Which of 12 films that contain lutetium has a minimum direct gap of 1.53 eV, within 0.20 eV? To answer this, the candidates are calculated one at a time with PBEsol in VASP. For each candidate, the mean nearest-neighbour distance is already known from earlier calculations. The following table gives these values.

```
candidate	crystal structure	film	mean nearest-neighbour distance (Å)
LuZnCuAs2(11-20)	P3m1	8.1 Å	2.489
LuYSc3N5(100)	–	10 Å, Lu at the surface	2.120
LuVO4(110)	I4_1/amd	9.9 Å	1.789
LuTaO4(010)	P2/c	5.4 Å	1.937
LaLuY2O6(010)	–	8 Å, Lu at the surface	2.150
LuNiP(110)	half-Heusler	4.1 Å	2.374
La2LuYO6(11-20)	P3m1	7.5 Å	2.193
LuYO3(11-20)	P3m1	5.4 Å	2.104
LuCuS2(11-20)	P3m1	5.7 Å	2.317
LuInO3(10-11)	R-3	9.2 Å	2.099
LuScNi2Sb2(11-20)	R3m	4.3 Å	2.461
LuOF(0001)	R-3m	6.2 Å	2.238
```

Earlier work on films that contain lutetium gives a rule. A larger mean nearest-neighbour distance mostly means a smaller minimum direct gap. The search follows this rule.

First, LuOF(0001) is calculated. The result is 4.78 eV.

The value is too high. So the search moves to a larger mean nearest-neighbour distance. The next candidate is LuZnCuAs2(11-20) (2.489 Å), which gives 0.66 eV.

On a straight line through the last two points, the target lies at a mean nearest-neighbour distance of about 2.436 Å. LuScNi2Sb2(11-20), with 2.461 Å, is nearest among those left. Its result is 0.30 eV.

The result for LuScNi2Sb2(11-20) moved away from the target. This goes against the rule of thumb. So the mean nearest-neighbour distance is not all that counts. The search goes on. Being too low, the result led to the choice of LuCuS2(11-20), a crystal with a smaller mean nearest-neighbour distance of 2.317 Å, which yielded 1.45 eV.

The value is close enough to 1.53 eV. This crystal is therefore the answer.